Screening crystals that contain rubidium for a target density

Question: which of 12 crystals that contain rubidium has a density of 1.902 g/cm³, within 0.100 g/cm³? The density is calculated with PET-OMAD-S in UPET 0.3.1, one candidate at a time.

Each candidate's mean atomic mass is known beforehand and listed below.

```
candidate,mean atomic mass (u)
CsRbLi4Cl6 (C2/m),38
RbKH2 (P4/mmm),32
Rb2Mg5Sn3 (I4/mmm),65
Rb2Hf2Au2PN3 (Fmm2),99
RbKBr2 (P4/mmm),71
CsRbPb2Br6 (P4/mmm),111
Rb3TaO8 (I-42m),47
Rb5AgTe3 (P-62m),102
RbHO (P2_1/m),34
RbLaCl4 (R-3m),61
RbAlH4 (I-4m2),19
Rb2ZrCl6 (Fm-3m),53
```

Among crystals that contain rubidium, those whose mean atomic mass is higher have mostly shown a higher density in earlier results. The search uses this as a guide.

1. First up is RbHO, at 3.439 g/cm³.
2. To come down, the next choice is RbAlH4, whose mean atomic mass of 19 u is lower. It gives 1.949 g/cm³.

This crystal fits the target, so the search stops here.